## Selecting from crystals that contain zirconium by band gap

Which of 13 crystals that contain zirconium has a band gap of 1.010 eV, within 0.200 eV? We calculate the band gap one candidate at a time with PBE+D3(BJ) in VASP. Earlier calculations supply the mean nearest-neighbour distance for all candidates. We list them in the table below.

```
candidate     structure  mean nearest-neighbour distance (Å)
Zr2Te2SeS          P3m1                                2.726
ZrHfVTe6             Cm                                2.797
ZrAg2WS4           P3m1                                2.465
ZrPtP2I2             Pm                                2.615
ZrHfTi2O8          Pmm2                                1.984
Zr2TiTaSe8         C2/m                                2.626
ZrHf2Se2S4         C2/m                                2.563
ZrHfF8               P2                                2.115
Zr2TiSnN4Cl4       Fmm2                                2.202
ZrReTe2S2         P-6m2                                2.636
CaZrI2O2           P4mm                                2.522
ZrHfO4            P-3m1                                2.108
ZrHfN2Cl2           R3m                                2.325
```

Earlier results on crystals that contain zirconium guide the search. In that group, crystals whose mean nearest-neighbour distance is larger mostly have a smaller band gap.

ZrHf2Se2S4 comes first. Its band gap is 0.545 eV. The result falls short of the target. Next comes CaZrI2O2, whose mean nearest-neighbour distance is smaller at 2.522 Å, and it yields 1.024 eV. This meets the target 1.010 eV, so this crystal is the one we look for. The search ends after two runs.